This search targets a band gap of 2.02 eV, within 0.01 eV, for SiC (P-6m2). The variable is the strain along [1-100] under uniaxial stress, and r2SCAN+rVV10 calculations in VASP 6.6.1 supply each value. Only the settings -2, -1, 0, +1 and +2 % enter the calculations, so the answer must come from among them.

The first run, at 0 %, gives 2.08 eV.

We need a second point to find the direction, as the result is too high. At +2 %, the calculation yields 1.96 eV.

The two most recent runs define a straight line that meets the target at about +1.0 %. The run at +1 %, the nearest available setting, gives 2.02 eV.

This meets the target of 2.02 eV within the tolerance, so no further runs are needed.